## Target defect formation energy: a search among carbon interstitials in crystals that contain nickel

The aim is to find, among 13 carbon interstitials in crystals that contain nickel, one with a defect formation energy of 1.0 eV within 0.2 eV. Candidates are calculated one by one using PBEsol in VASP.

Values of maximum shift of a host atom from earlier calculations are available for all candidates:

| candidate | crystal structure | defect | max. shift of a host atom (Å) |
|---|---|---|---|
| NiPdP | P-62m | C interstitial, cell of 28 atoms | 0.8 |
| HfNi5 | F-43m | C interstitial, cell of 25 atoms | 0.4 |
| NiSi2 | fluorite | C interstitial, cell of 25 atoms | 0.5 |
| FeNi | P4/mmm | C interstitial, −4.5% biaxial strain in the (001) plane, cell of 33 atoms | 0.1 |
| NiSi | P2_13 | C interstitial, cell of 33 atoms | 0.5 |
| TiAl4Ni | Amm2 | C interstitial, cell of 37 atoms | 0.1 |
| Co2NiPt | P4/mmm | C interstitial, cell of 33 atoms | 0.1 |
| MnNi3 | Cu3Au type | C interstitial, cell of 33 atoms | 0.1 |
| AlNi3 | Cu3Au type | C interstitial, cell of 33 atoms | 0.1 |
| CoNiB2 | Amm2 | C interstitial, cell of 25 atoms | 0.3 |
| CoNi3Si8 | Pmmm | C interstitial, cell of 25 atoms | 0.6 |
| Al2Ni | I4/mmm | C interstitial, cell of 28 atoms | 0.2 |
| CoNiSi4 | Pmmn | C interstitial, cell of 25 atoms | 0.3 |

The search draws on a trend seen in earlier results for carbon interstitials in crystals that contain nickel, where a larger maximum shift of a host atom mostly comes with a higher defect formation energy. For the first candidate, the C interstitial in NiSi2, the result is 3.8 eV. Since the value is too high, the C interstitial in FeNi is tried next because of its smaller maximum shift of a host atom of 0.1 Å. Its result is 1.0 eV. That matches the target within the tolerance, and the search stops.